## Finding a crystal with a chosen density among crystals of space group Pmmn

There are 8 crystals of space group Pmmn to choose from. The target is a density of 6.55 g/cm³, with a tolerance of 0.20 g/cm³. The candidates are calculated one after another with PBE+D3(BJ) in VASP.

The mean atomic mass is already known for every candidate. It is listed in the table below.

```
candidate  mean atomic mass (u)
V2O5                      25.98
BeTe                      68.31
TiNCl                     32.44
CuTe                      95.57
PbO                      111.60
Sb                       121.76
CrSBr                     54.65
CrClO                     34.48
```

We use a trend to guide the search. For crystals of space group Pmmn, earlier results link a higher mean atomic mass to a higher density in most cases.

1. The search begins with V2O5. Its density is 3.38 g/cm³.
2. The result falls short of the target. The next crystal needs a higher mean atomic mass. BeTe fits this with 68.31 u. Its result is 4.24 g/cm³.
3. The last result is below the target. So I looked for a higher mean atomic mass. PbO has a mean atomic mass of 111.60 u and gives 9.12 g/cm³.
4. From the last two results, a straight line points to a mean atomic mass near 88.80 u. Among those left, CuTe has the closest value, 95.57 u. The calculation gives 7.45 g/cm³.

After four runs, no matching crystal was found. The search rule and the earlier results set the expected mean atomic mass between 68.31 u and 95.57 u. However, no untried candidate has a mean atomic mass in this interval. The nearest result belongs to CuTe, with a value of 7.45 g/cm³.